What we want is the strain along [11-20] under uniaxial stress at which Zr2SnC (P6_3/mmc) has a volume per atom of 18.19 Å³, give or take 0.02 Å³. To find it, we run r2SCAN calculations in VASP 6.6.1. Here the choice is fixed in advance: a run is possible at -0.8, 0, +0.8 and +1.6 % and at no other setting.

Our first run is at 0 %, and it returns 18.09 Å³. So far the result is too low. We know that stretching a crystal usually gives it more volume. That points us to +1.6 %, which comes out at 18.24 Å³.

If the change were linear, the target would be at about +1.07 %. Nearest to that is +0.8 %, and the run there gives 18.16 Å³. Here the target, 18.19 Å³, is bracketed by +0.8 % and +1.6 %, and there is nothing available in between. Neither result is close enough. +0.8 % comes nearest, at 18.16 Å³. Interpolating linearly, the target would sit at roughly +1.10 %.